Finding the biaxial strain in the (100) plane that gives AlAgS2 (I-42d) a chosen in-plane stress

Let's find the biaxial strain in the (100) plane at which the in-plane stress of AlAgS2 (I-42d) hits 1.4 GPa, within 0.1 GPa. We use VASP with AM05 for each run. The list of possible settings is short: -2, -1, +1 and +2 %. Nothing outside that list can be run.

A first run at -1 % gives -0.7 GPa.

The result is too low. It helps to recall that more stretching needs more tensile stress. Following that, we try +1 %, which gives 0.7 GPa.

From the last two runs, a linear estimate says about +2.0 %. We go to +2 %, as close as we can get, and the result is 1.4 GPa.

This result is close enough to the target of 1.4 GPa, which ends the search.